For PbS (rock salt), we search for the biaxial strain in the (111) plane that gives a strain normal to the plane of 1.0 % within 0.2 %. The calculations use WC in SIESTA. Calculations are possible at -2, -1, +1 and +2 % and at no intermediate or further settings.

At -2 %, the first run yields 2.2 %. The current result is too high. It is known that a crystal that is stretched in a plane usually gets thinner across it. The search accordingly steps to +1 %, where the value becomes -1.0 %. Drawing a straight line through the last two results, we expect the target at about -0.9 %. The nearest setting, -1 %, yields 1.1 %. The value falls within the tolerance, and the search concludes here.